## Finding the biaxial strain in the (110) plane that gives FeNi (P4/mmm) a target minimum optical phonon frequency

At which biaxial strain in the (110) plane does the minimum optical phonon frequency of FeNi (P4/mmm) reach 165.6 cm⁻¹, within 1.0 cm⁻¹? Calculations with SevenNet-l3i5 in SevenNet answer this. Calculations are available only at the following settings: 0, +0.5, +1 and +1.5 %.

Starting at 0 %, the run gives 186.6 cm⁻¹. Starting at an extreme setting gave a value above the target. The remaining candidates therefore all lie on one side, and +1 % is tried next. The result is 172.0 cm⁻¹.

From the last two runs, a linear estimate gives about +1.44 %. The closest available setting, +1.5 %, yields 165.0 cm⁻¹. That falls within the tolerance, which ends the search. It took three runs in total.